### Setting the formation energy of MgCo6Ge6 (P6/mmm) by way of the share of Ge replaced by Si

The question is at what share of Ge replaced by Si the formation energy of MgCo6Ge6 (P6/mmm) equals −0.508 eV/atom, give or take 0.010 eV/atom. Each run is a PBEsol calculation in the unnamed code. Calculations can be done at 0, 33.3, 66.7, 83.3 and 100 % and at no other setting.

The first run, at 100 %, gives −0.560 eV/atom. We started at the end of the range, and the result came out too low. That leaves settings on one side only. Next is 83.3 %, which gives −0.505 eV/atom. Close enough to the target of −0.508 eV/atom. The search ends after two runs. An interpolation between the runs suggests that −0.508 eV/atom is hit exactly at about 84.2 %.